**Finding a crystal with a chosen effective hole mass among crystals that contain magnesium**

Using PBE in VASP 6.6.1, we calculate the effective hole mass of 14 crystals that contain magnesium, one at a time, until we find one at 1.439 mₑ within 0.080 mₑ.

From earlier calculations, we already know the band gap of each candidate. The table below lists these values.

| candidate | band gap (eV) |
|---|---|
| MgZn6CdS8 (P-42m) | 2.0 |
| MgZn3TeS3 (Amm2) | 1.1 |
| MgZn3Si2Ge2N8 (P1) | 2.7 |
| Mg2Hg2SeS3 (P3m1) | 0.5 |
| CsRbMg2Cl6 (P-6m2) | 5.0 |
| MgZnCdHgTe4 (Aem2) | 0.6 |
| MgZn2CdSe4 (P-42m) | 1.2 |
| MgAl2N2F2 (F-43m) | 0.9 |
| Mg6SbAs3 (Cm) | 0.6 |
| RbMg2BO3F2 (R32) | 4.4 |
| Mg3Zn2CdHg2Te8 (C2) | 0.9 |
| Mg3Cd4Se5S2 (R3m) | 0.9 |
| MgZn3HgS5 (R3m) | 0.9 |
| Mg3ZnCd2O6 (C2/m) | 1.3 |

Earlier results for crystals that contain magnesium show that those with a larger band gap mostly have a larger effective hole mass as well. We use this to guide the choice among the candidates. Starting with Mg6SbAs3, we find an effective hole mass of 0.144 mₑ. Too low. The next candidate should have a larger band gap, so we pick MgZn3Si2Ge2N8, with 2.7 eV, and get 1.465 mₑ. This crystal matches the target of 1.439 mₑ, so the search ends after two runs.